# Finding the biaxial strain in the (0001) plane that gives SiC (P6_3mc) a target in-plane stress

For SiC (P6_3mc), I need the biaxial strain in the (0001) plane that brings the in-plane stress to -16.703 GPa, within 2.000 GPa. The runs use SevenNet-l3i5+D3(BJ) in SevenNet. Only -3, -1.5, +1.5 and +3 % can be computed, so I stay with those.

Starting point +1.5 %. Result: 7.365 GPa. The value so far is too high. Since more stretching needs more tensile stress, I moved to -1.5 %, which gave -8.123 GPa. The last two points, joined by a straight line, put the target near -3.2 %. Closest available: -3 %. It gives -17.138 GPa. That meets the target of -16.703 GPa, and I end the search.

I collect all runs in the table below, earliest first.

```
strain (%)	in-plane stress (GPa)
1.5	7.365
-1.5	-8.123
-3	-17.138
```